### Identifying a crystal with a given minimum direct gap among crystals of space group R-3c

We search 12 crystals of space group R-3c for one with a minimum direct gap of 0.91 eV within 0.20 eV, calculating minimum direct gap with LDA in VASP for one candidate at a time. Input structures were relaxed with PBEsol in a separate step.

Prior values of mean atomic mass for every candidate are given in the table below.

| candidate | mean atomic mass (u) |
|---|---|
| KBe2BO3F2 | 17 |
| MnCO3 | 23 |
| Y2O3 | 45 |
| AlBO3 | 17 |
| LiBiO3 | 53 |
| NaNO3 | 17 |
| Sc2O3 | 28 |
| NiCO3 | 24 |
| MgCO3 | 17 |
| Al2O3 | 20 |
| Rh2O3 | 51 |
| LiNbO3 | 30 |

Earlier results for crystals of space group R-3c show that a higher mean atomic mass mostly accompanies a smaller minimum direct gap. This trend guides the choice of candidates.

1. The first candidate, Y2O3, gives a minimum direct gap of 4.50 eV.
2. Since the result is too high, the next candidate has a higher mean atomic mass. LiBiO3, with 53 u, gives 0.77 eV.

This is the crystal that was sought, and the search ends.